# Which of the sheets that contain bromine has the wanted electron affinity

This part records a search among 11 sheets that contain bromine for an electron affinity of 2.776 eV, within 0.050 eV. Each candidate was calculated on its own with PBE+D3(BJ) in the unnamed code. The table below lists the band gap of each candidate, taken from earlier calculations.

```
candidate            form  band gap (eV)
AlBr3        single layer          4.015
HfBrN        single layer          2.135
LiBiBr2Cl2       5 layers          2.620
Nb2SeS3Br4       3 layers          1.167
CdBr2        single layer          3.295
CaCdBr4          3 layers          3.183
CaHBr            3 layers          4.028
IrBr3        single layer          1.779
CrBr2        single layer          0.456
NaLiNb2Br12  single layer          1.485
AuBr             2 layers          1.678
```

I chose candidates using a trend from earlier results for sheets that contain bromine. Within this group, a larger band gap is mostly accompanied by a smaller electron affinity. First I calculated AlBr3 and got 2.997 eV. Since the result was too high, the next candidate needed a larger band gap. I chose CaHBr, with 4.028 eV, and got 2.751 eV. That matches the target of 2.776 eV within the tolerance, which makes this crystal the one sought. The search took two runs.